**Choosing strain along [110] under uniaxial stress to set the longitudinal speed of sound of InP (zinc blende)**

At which strain along [110] under uniaxial stress does the longitudinal speed of sound of InP (zinc blende) reach 4.821 km/s, within 0.005 km/s? I answer this with PBEsol calculations in Quantum ESPRESSO. Available settings: -2.4, -1.2, 0, +1.2 and +2.4 %. Calculations at other settings are not possible.

At 0 %, the result is 4.796 km/s. This is too low. A single run does not tell me the direction, so I add a run at +1.2 % and get 4.776 km/s. A straight line through the last two runs reaches the target at about -1.5 %. The nearest available setting is -1.2 %, which gives 4.821 km/s. That is within the tolerance, so the search ends here.